### Choosing the biaxial strain in the (001) plane that gives Pb2SeS (P4/nmm) a wanted volume per atom

The task is to find the biaxial strain in the (001) plane that gives Pb2SeS (P4/nmm) a volume per atom of 28.4 Å³. The result may differ from the target by 0.1 Å³. Each run uses r2SCAN in GPAW. Calculations are available only at -1.5, -0.75, 0, +0.75 and +1.5 %.

A first calculation at 0 % yields 28.0 Å³. The current value is too low. From physics, stretching a crystal usually gives it more volume. The search therefore moves to +1.5 %. This run gives 28.8 Å³.

A straight line through the two latest runs suggests about +0.75 %. The run is made at +0.75 %, the closest available setting. It gives 28.4 Å³. The result falls inside the tolerance. The search is complete.